For Zr2Nb3C2N3 (Cm), we search for the strain along [100] under uniaxial stress that gives a density of 7.71 g/cm³ within 0.01 g/cm³, using PET-OMAD-S in UPET. Runs exist only at the following settings: 0, +1.5, +3 and +4.5 %.

A first run at 0 % returns 7.75 g/cm³. The value so far is too high. Since stretching a crystal usually lowers its density, the search moves to +3 %, which gives 7.67 g/cm³. Drawing a straight line through the last two results, we expect the target at about +1.5 %. The run at +1.5 %, the nearest option, yields 7.71 g/cm³. That matches the target of 7.71 g/cm³ within the tolerance, and the search ends after three runs.